The task is to find, among 10 crystals that contain sulfur, a crystal whose density lies within 0.10 g/cm³ of 4.95 g/cm³. Candidates are calculated one after the other with PBE in Quantum ESPRESSO.

The candidates are listed below together with their known mean atomic masses.

```
candidate,mean atomic mass (u)
Cd2TeS (P3m1),96.1
BaSrCrBiS6 (F-43m),67.8
Sc3SN2 (Immm),32.5
Zn2CdSe2S (Cm),72.2
PtPb3S8 (R-3m),89.4
Cd2Hg2Te2SeS (Pmm2),124.0
La4SeSO4 (C2/m),73.1
Li3PSe2S2 (Fmm2),34.2
ZnHgS2 (P6_3mc),82.5
MnS (I-4m2),43.5
```

In earlier results for crystals that contain sulfur, a higher density is mostly found together with a higher mean atomic mass. This helps in picking the next candidate.

1. The first result is that of La4SeSO4: 5.92 g/cm³.
2. The result lies above the target. The next candidate therefore has a lower mean atomic mass: MnS, at 43.5 u, which gives 3.50 g/cm³.
3. A straight line through the last two results puts the target at a mean atomic mass of about 61.2 u. Of the candidates left, BaSrCrBiS6 comes nearest (67.8 u), and it gives 4.49 g/cm³.
4. With the value too low, a candidate with a higher mean atomic mass follows. Zn2CdSe2S, whose mean atomic mass is 72.2 u, gives 4.95 g/cm³.

This crystal is the one that was looked for, and the search ends after four runs.